**Candidates with a given shear modulus from crystals that contain hafnium**

For 10 crystals that contain hafnium, the question is which one has a shear modulus of 55.2 GPa, give or take 4.0 GPa. The shear modulus of each candidate is calculated in turn with PET-OMat-S in UPET.

Listed below is the formation energy of the candidates, as found in earlier calculations.

```
candidate    structure  formation energy (eV/atom)
Hf4PtSnC4         P3m1                       −0.23
Zr2Hf2CN3           Cm                       −1.64
ZrHf3Pt4Ge4      P-43m                       −0.98
Zr2Hf2TiN5        R-3m                       −1.80
HfNbMo2C2         P3m1                       −0.39
HfMnSi2         Pmn2_1                       −0.52
ZrHf2TiN4         C2/m                       −1.79
HfTiSiGe            Pm                       −0.67
Hf4ZnAu           C2/m                       −0.32
HfZnGa2N4        I-42m                       −0.70
```

Earlier results for crystals that contain hafnium show that those with a higher formation energy mostly have a lower shear modulus. This guides the choice of candidates.

First in line is Zr2Hf2CN3, with a shear modulus of 145.8 GPa. Since the value is above the target, a candidate with a higher formation energy is chosen: Hf4ZnAu, at −0.32 eV/atom. Its result is 53.5 GPa. This crystal is the one that was looked for, found after two runs.